The target is an effective electron mass of 0.6 mₑ, within 0.1 mₑ. There are 8 crystals that contain zinc to choose from. Candidates are calculated one by one, using PBEsol in VASP. The table below shows the band gap for each candidate. These values come from earlier calculations.

| candidate | band gap (eV) |
|---|---|
| MgZnC2N4 (P2/m) | 1.896 |
| Mg5ZnO6 (P31m) | 2.914 |
| Mg3ZnTeSe3 (Imma) | 0.576 |
| Zn6WMoN8 (Pm) | 2.220 |
| Zn2Cd2Te2SeS (P3m1) | 0.601 |
| MgZnCd2S4 (P222_1) | 1.733 |
| MgZnO2 (Ima2) | 1.739 |
| Na2Zn3Te4 (P-43m) | 0.923 |

Earlier results cover crystals that contain zinc. In them, the effective electron mass is mostly larger where the band gap is larger. This helps decide which candidate to try.

Zn2Cd2Te2SeS is calculated first. The result is 0.1 mₑ. This lies below the target. A larger band gap should help. MgZnCd2S4 is taken next, with a band gap of 1.733 eV. The result is 0.2 mₑ. Too low. The next candidate needs a larger band gap. That is Zn6WMoN8, at 2.220 eV. Its result is 1.5 mₑ. A straight line through the last two results puts the target at a band gap of about 1.883 eV. Among the crystals left, MgZnC2N4 comes nearest, at 1.896 eV. It gives 0.6 mₑ. This crystal meets the target of 0.6 mₑ. The search is complete.